# A screen of crystals that contain gallium by volume per atom

Among 11 crystals that contain gallium, the question is which has a volume per atom of 18.61 Å³, within 0.50 Å³. To answer it, candidates are calculated in turn with LDA in GPAW.

For all candidates the mean atomic mass is known beforehand. The table below gives it.

| candidate | mean atomic mass (u) |
|---|---|
| CaScGaC2 (P-4m2) | 35.76 |
| Cs2LiGaH6 (P-3m1) | 34.85 |
| GaSiGe2 (P-1) | 60.77 |
| GaCuO2 (R-3m) | 41.32 |
| Ga4TeSe3 (P-3m1) | 80.43 |
| LaGa3Cu (I-4m2) | 82.33 |
| Ga3Au2Ir2Si3 (Pm) | 107.18 |
| GaBSbAs (P3m1) | 69.30 |
| AlGaCu2O4 (P-3m1) | 35.97 |
| Ga2In2SbP3 (Amm2) | 72.97 |
| ZnAlGa (P4mm) | 54.03 |

Within crystals that contain gallium, the volume per atom has mostly been larger where the mean atomic mass is higher, according to earlier results. This rule, limited to crystals that contain gallium, steers the choice of candidates. The first calculation, for Cs2LiGaH6, gives a volume per atom of 14.64 Å³. The value is too low. A higher mean atomic mass should help, so ZnAlGa (54.03 u) is next. Its result is 16.39 Å³. The last two points, on a straight line, reach the target at a mean atomic mass near 78.36 u. The nearest candidate still untried is Ga4TeSe3 (80.43 u), which gives 24.84 Å³. A linear estimate through the last two results gives a mean atomic mass of about 60.97 u. Next is GaSiGe2, with 60.77 u, the closest among the remaining candidates. The result is 17.09 Å³. Joining the last two results by a straight line, the target falls at a mean atomic mass of roughly 64.63 u. Among those left, GaBSbAs with 69.30 u is nearest, and its result is 18.93 Å³. This crystal is the one that was looked for, so the search ends here.